### Adjustment of the mean nearest-neighbour distance of AlP (zinc blende) by thickness of a film with (110) faces

The aim is to determine the thickness of a film with (110) faces for which AlP (zinc blende) attains a mean nearest-neighbour distance of 2.368 Å, within a tolerance of 0.001 Å. The calculations are carried out in GPAW 26.7.0 with PBE. Calculations are available only at the following settings: 5.8, 9.7, 13.6 and 17.5 Å.

Starting at 9.7 Å, the value obtained is 2.358 Å. Being too low, this value calls for a second run, since the direction cannot be inferred from one point. At 17.5 Å the result is 2.368 Å. With this result inside the tolerance, the search is complete after two runs.